### Finding the share of P replaced by As that gives MgGeP2 (I-42d) the required volume per atom

To find the share of P replaced by As that gives MgGeP2 (I-42d) a volume per atom of 24.653 Å³ (within 0.100 Å³), we ran a series of r2SCAN calculations in the unnamed code. For this question, the choice is limited to 0, 25, 50, 75 and 100 %, since those are the only settings at which runs are possible.

Starting at 75 %, we obtain 23.975 Å³. That is too low, and a single run does not tell us which way to move. A second run at 50 % gives 23.305 Å³. Since the last step went the wrong way, we go to the other side, to 100 %, and get 24.664 Å³. This falls inside the tolerance, so no further runs are needed. In total the search took three runs. Exactly 24.653 Å³ corresponds, by interpolation between the runs, to about 99.6 %.